**Determination of the strain along [001] under uniaxial stress yielding a specified band gap for Mg5ZnO6 (P2/m)**

For Mg5ZnO6 (P2/m), the strain along [001] under uniaxial stress that brings the band gap to 3.508 eV within 0.010 eV was sought through calculations with PBE in VASP. Only the values -3.6, -2.4, -1.2 and 0 % can be sampled in the calculations.

Initially, a value of 3.405 eV was obtained at 0 %. Since the first run, at the outermost setting, gave too low a value, only one direction was left open. Accordingly, -1.2 % was examined next, and 3.473 eV was obtained. The change was in the correct direction but insufficient. A run at -2.4 %, further along, gave 3.531 eV. Between -2.4 % and -1.2 %, two neighbouring settings, the target of 3.508 eV is passed, but neither result lies within the tolerance. The nearer one belongs to -2.4 % and amounts to 3.531 eV. On a straight line between the two, the target would be reached at about -1.9 %.